It is to be found which of 15 crystals of four elements reaches a maximum zone-centre phonon frequency without LO shift of 605 cm⁻¹ to within 20 cm⁻¹. For this, MACE-MPA-0+D3(BJ) calculations in MACE are run on one candidate at a time. Values of bulk modulus from earlier calculations are given below for each candidate.

```
candidate     structure  bulk modulus (GPa)
ZnAl6SiN8            Pm              188.60
ZrTiSe2S2          P3m1               44.11
ScZnAlO4            R3m              156.41
Mo3Te2Se3S           Cm               50.38
YGaIn2O6             R3              154.07
Mg2Zn3HgS6         P3m1               66.31
YScCO            P6_3mc              136.22
BiSbI3Cl3            P3                7.36
MgZnAl4O8         F-43m              203.95
HfSiGe2O8          Cmmm              236.30
MgZn3CdO5           R3m              119.29
Mg2Hg4Te3Se3       P3m1               40.89
ZnCdSn2O6            R3              142.94
Al8Te3Se3S2        P3m1               28.80
Lu2ScAlO6         P-6m2              170.69
```

Earlier results for crystals of four elements show that those with a higher bulk modulus mostly have a higher maximum zone-centre phonon frequency without LO shift. This trend is used to guide the choice of candidates.

A first calculation was made for Lu2ScAlO6, giving 806 cm⁻¹.

The last result lies above the target, which points to a crystal with a lower bulk modulus. MgZn3CdO5, at 119.29 GPa, produces 566 cm⁻¹.

Drawing a straight line through the last two results gives a bulk modulus of about 127.64 GPa for the target. Among those left, YScCO (136.22 GPa) is nearest, and it yielded 561 cm⁻¹.

The result for YScCO moved away from the target, against the rule of thumb, so the bulk modulus is evidently not all that counts. The search was continued. Since the result was too low, YGaIn2O6 was chosen next for its higher bulk modulus of 154.07 GPa. A value of 602 cm⁻¹ was obtained.

With this result, the crystal sought is identified, and the search is stopped.